Electron affinity across films that contain sulfur: locating a target value

To find a crystal with an electron affinity of 3.21 eV within 0.07 eV among 13 films that contain sulfur, candidates are calculated one after another with HSEsol in VASP. The crystal structures had been relaxed beforehand with PBE. The table below lists the band gap of every candidate, taken from earlier calculations.

| candidate | crystal structure | film | band gap (eV) |
|---|---|---|---|
| Cu2SnS3(010) | Cc | 5.8 Å | 0.9 |
| Zn2SeS(10-10) | P6_3mc | 3.4 Å | 3.3 |
| AgBiS(010) | Pnma | 6.6 Å | 1.1 |
| Hg2SeS(11-20) | P3m1 | 6.5 Å | 1.9 |
| SnPb2SeS2(11-20) | P3m1 | 8.5 Å | 1.6 |
| CaMgS2(10-10) | R-3m | 4.5 Å | 3.1 |
| PbSnS2(11-20) | R-3m | 4.2 Å | 2.1 |
| Al2CS(11-20) | R3m | 10.4 Å | 1.7 |
| CuBiSCl2(100) | Cmcm | 8.0 Å | 2.0 |
| GaCuS2(110) | I-42d | 7.6 Å | 2.5 |
| AuPS4(100) | I-4 | 13.1 Å | 1.2 |
| Zn3Se2S(10-10) | P6_3mc | 6.9 Å | 2.9 |
| Li2ScBiS4(010) | C2/m | 9.5 Å | 1.8 |

For films that contain sulfur, earlier results link a larger band gap with a smaller electron affinity in most cases, which indicates where to look next.

The first candidate is CuBiSCl2(100), with an electron affinity of 4.39 eV. Since the result exceeds the target, the next choice is Zn2SeS(10-10), whose band gap of 3.3 eV is larger. It yields 3.18 eV. With this result the crystal sought is found, and no further candidates are examined.